### Searching among films that contain germanium for a given ionisation energy

Task: among 10 films that contain germanium, find one with an ionisation energy of 4.96 eV ± 0.20 eV. Each candidate is calculated separately with HSE06@PBE in GPAW. All crystal structures had been relaxed with PBEsol before these calculations.

Previous calculations provide the band gap for each candidate, shown in the table.

```
candidate         crystal structure                              film  band gap (eV)
GeSnO4(010)                    Cmmm                             6.6 Å            2.8
Zn2GeO4(110)                  I-42d                             5.0 Å            4.1
Hf3Ge2O10(001)                    –            8 Å, Ge at the surface            4.3
Ge4SnTe3Se2(010)                 Cm                             4.1 Å            1.0
GeSnS2(010)                      Cm                             7.8 Å            1.4
Si2GeN4(001)                 P2_1/m                            13.6 Å            4.5
K2GeF6(10-10)                 P-3m1                             4.9 Å            8.1
ZnGeN2(010)                  P2_1/c                             9.6 Å            2.9
GeSnTeSe(110)                  P4mm                            11.8 Å            0.8
Si3GeF(010)                       –  13 Å, H-capped, F at the surface            1.1
```

Among films that contain germanium, a larger band gap has mostly gone with a higher ionisation energy in earlier results, and the search uses this.

We start with GeSnO4(010) and obtain 9.04 eV.

The result is above the target. We move to a smaller band gap and take Ge4SnTe3Se2(010) (1.0 eV), which gives 4.77 eV.

This crystal is the one sought, and the search ends here.